### Finding the share of Cd replaced by Sr that gives CdF2 (fluorite) a chosen density

For CdF2 (fluorite), we want the share of Cd replaced by Sr that gives a density of 6.397 g/cm³ within 0.100 g/cm³. Calculations with PBEsol in VASP 6.6.1 settle this. We can run the calculations at 0, 25, 50, 75 and 100 %, and at no other settings.

At 75 %, the first result is 4.791 g/cm³. We are below the target and cannot yet tell which way to move, so we run at 100 %. The result is 4.349 g/cm³. The last step went the wrong way, so we turn to 50 %, on the other side. It gives 5.269 g/cm³. Still short of the target, so we move on to 25 %, which gives 5.789 g/cm³. The last step went the right way but not far enough, so we go further, to 0 %. It gives 6.359 g/cm³. This meets the target of 6.397 g/cm³ within the tolerance, so no further runs are needed. In total the search took five runs.